Among 11 crystals that contain hafnium, we seek a formation energy of -2.416 eV/atom, allowing a deviation of 0.090 eV/atom. Calculations with PBEsol in the unnamed plane-wave code proceed one candidate at a time.

Previous calculations provide the volume per atom of all candidates, and the following table summarizes them.

| candidate | volume per atom (Å³) |
|---|---|
| ZrHf2CN2 (P3m1) | 11.859 |
| Hf2NbMoN4 (I-4m2) | 10.807 |
| HfNb2CN2 (I4/mmm) | 11.015 |
| ZrHfSiGeO8 (I-4) | 10.037 |
| HfSn3O8 (C222) | 13.839 |
| Hf2TiO6 (P-3m1) | 10.173 |
| HfGeN2 (P-6m2) | 12.257 |
| Mg2HfNbO6 (P4/mmm) | 12.867 |
| HfAlCoRh (P4mm) | 14.254 |
| ZrHfTi2N4 (Pmmm) | 10.588 |
| HfTiS4 (P-4m2) | 18.666 |

The choice of candidates draws on earlier results for crystals that contain hafnium: within this group, a higher formation energy mostly accompanies a larger volume per atom. We begin with HfSn3O8, which gives -2.118 eV/atom. We are above the target and move to Mg2HfNbO6, whose volume per atom of 12.867 Å³ is smaller. This gives -2.432 eV/atom. The result meets the target of -2.416 eV/atom, so this crystal is the one sought.